At which biaxial strain in the (10-10) plane does the strain normal to the plane of YScAl2O6 (P-3m1) reach -1.05 %, within 0.20 %? r2SCAN calculations in VASP answer this. Calculations are available only at the following settings: -2.4, -1.2, +1.2 and +2.4 %.

The first run, at +2.4 %, gives -2.28 %. Because a crystal that is stretched in a plane usually gets thinner across it and the value so far is too low, +1.2 % is the setting to try next. It gives -1.15 %. With this value inside the tolerance, the search is complete after two runs.